# Screening crystals that contain cadmium for a chosen band gap

The question is which of 14 crystals that contain cadmium has a band gap of 2.1 eV, within 0.2 eV. The band gap is calculated with GLLB-SC in GPAW, one candidate at a time. The calculations start from structures relaxed earlier with PBEsol. The mean atomic mass of each candidate is already known and is listed below.

```
candidate      structure  mean atomic mass (u)
ZnCd3Te4              Cm                 114.1
Zn2Cd2SeS3          Fmm2                  66.3
CdCO3               R-3c                  34.5
ZnCd2HgSe4         P-4m2                 100.8
Cd4SiS6               Cc                  60.9
Mg3CdSeS3           P3m1                  45.1
Zn3CdO4             P3m1                  46.6
Zn2CdHgTe2Se2       Pmm2                 107.1
ZnCd4Se2S3          Imm2                  76.9
Cd2TeSe             P3m1                 107.8
CdSn2PbS4           C2/m                  85.7
MgCdTe2             P3m1                  98.0
Cd2Sn2SeS3            Cm                  79.7
Li2CdSiO4           C2/m                  27.3
```

The choice is guided by earlier results for crystals that contain cadmium, in which the band gap is mostly smaller where the mean atomic mass is higher. The search starts with Cd2Sn2SeS3, which gives 0.5 eV. This result is too low, so a crystal with a lower mean atomic mass is taken next: Zn3CdO4, with a mean atomic mass of 46.6 u. It gives 1.4 eV. The result is too low, which points to a lower mean atomic mass. The next candidate is therefore CdCO3, with a mean atomic mass of 34.5 u, and it gives 5.3 eV. The last two results, joined by a straight line, point to a mean atomic mass of about 44.4 u. Of the remaining crystals, Mg3CdSeS3, with 45.1 u, is closest and gives 4.0 eV. The search ends here. Its guiding rule and the values found so far require a mean atomic mass between 45.1 u and 46.6 u, a range that none of the untried candidates occupies. The closest value, 1.4 eV, was found for Zn3CdO4.